The question is which of 10 crystals that contain oxygen has a band gap of 3.49 eV, within 0.10 eV. The band gap is calculated with PBEsol in Quantum ESPRESSO 7.5, one candidate at a time. From earlier calculations we already know the formation energy of each candidate:

```
candidate,structure,formation energy (eV/atom)
Ba2SrSn3O9,Cmmm,-2.26
Li2Ni3SbO8,R-3m,-1.29
Zr3Hf2O10,R-3m,-3.54
Mg2Zn4CdSnO8,P1,-1.63
ScInCd3O6,R3m,-1.68
MnCoAg2O4,I-4m2,-0.60
TiSnPb2O6,Imm2,-1.90
Ca2ZrO4,I4/mmm,-3.15
Si3CO8,Cmmm,-1.89
Ti3NbO8,C2/m,-3.02
```

Among crystals that contain oxygen, a higher formation energy has mostly gone together with a smaller band gap in earlier results, and we can use that to pick candidates. I started with Li2Ni3SbO8, which gives 0.00 eV. We are below the target, so I chose Zr3Hf2O10, which has a lower formation energy (-3.54 eV/atom). The calculation gives 3.44 eV. So this crystal is the one, found after two runs.